The task is to find a crystal with a change in volume per atom of -3.58 %, within 0.20 %. There are 14 point defects in crystals that contain hafnium to choose from. We calculate them one by one with PBE+D3(BJ) in VASP. Earlier calculations give the distance to the site's neighbours of each candidate. The table below lists them.

<table>
<tr><th>candidate</th><th>crystal structure</th><th>defect</th><th>mean distance to neighbours (Å)</th></tr>
<tr><td>Zr2Hf3Te5S5</td><td>P3m1</td><td>20% I</td><td>2.93</td></tr>
<tr><td>Hf4TiSe10</td><td>C2/m</td><td>12.5% Bi</td><td>2.85</td></tr>
<tr><td>HfTiSe2S2</td><td>P-3m1</td><td>Nb-doped, cell of 24 atoms</td><td>2.60</td></tr>
<tr><td>Hf2TeSe3</td><td>P3m1</td><td>S-doped, cell of 24 atoms</td><td>2.57</td></tr>
<tr><td>HfSeS</td><td>P-6m2</td><td>Cl-doped, cell of 24 atoms</td><td>2.66</td></tr>
<tr><td>HfSe2</td><td>CdI2 type</td><td>12.5% P</td><td>2.55</td></tr>
<tr><td>HfSnS4</td><td>C2/m</td><td>25% Al</td><td>2.45</td></tr>
<tr><td>Hf2Sn3Se3S7</td><td>P3m1</td><td>14.3% P</td><td>2.61</td></tr>
<tr><td>Hf3SeS5</td><td>P3m1</td><td>5% Bi</td><td>2.99</td></tr>
<tr><td>HfSn4Se3S7</td><td>Cm</td><td>Te-doped, cell of 30 atoms</td><td>2.88</td></tr>
<tr><td>Hf2P3I3</td><td>Pm</td><td>16.7% Se</td><td>2.92</td></tr>
<tr><td>ZrHf2S6</td><td>P-3m1</td><td>I-doped, cell of 36 atoms</td><td>2.92</td></tr>
<tr><td>HfS2</td><td>CdI2 type</td><td>La-doped, cell of 27 atoms</td><td>2.84</td></tr>
<tr><td>ZrHf3Se8</td><td>P-3m1</td><td>I-doped, cell of 36 atoms</td><td>2.96</td></tr>
</table>

We choose the next candidate with a rule from earlier results. For point defects in crystals that contain hafnium, the change in volume per atom is mostly larger when the distance to the site's neighbours is larger. We begin with Hf4TiSe10 with 12.5% Bi and obtain 1.63 %. The value is above the target. Next comes HfSnS4 with 25% Al, whose distance to the site's neighbours is smaller at 2.45 Å. The result is -3.72 %. We have found a match. HfSnS4 with 25% Al gives -3.72 %.